This section searches for the strain along [100] under uniaxial stress that gives V2Al5 (P4/mbm) a mean nearest-neighbour distance of 2.6565 Å, within 0.0007 Å, using PBEsol in VASP. Only the settings -1, -0.5, 0, +0.5 and +1 % can be used for runs.

The search begins with a run at 0 %, which gives 2.6645 Å.

The next run uses −1 %. It was chosen because the value so far is too high and because stretching a crystal usually moves its atoms apart. The result is 2.6561 Å.

That is close enough to 2.6565 Å to fall within the tolerance, and the search stops after two runs.